At which biaxial strain in the (001) plane does the density of PtGe2 (Pnnm) come to 10.905 g/cm³, within 0.006 g/cm³? Calculations with PBEsol in Quantum ESPRESSO answer this. The settings that can be run are -2, -1, 0, +1 and +2 %, and nothing in between.

Starting at -2 %, the result is 10.918 g/cm³. So far the result is too high, and it is known that stretching a crystal usually lowers its density. The search therefore continues with 0 % and obtains 10.839 g/cm³.

Next comes -1 %, between -2 % and 0 %, whose results lie on either side of the target. It gives 10.902 g/cm³. This result lies within the tolerance, and the search ends here.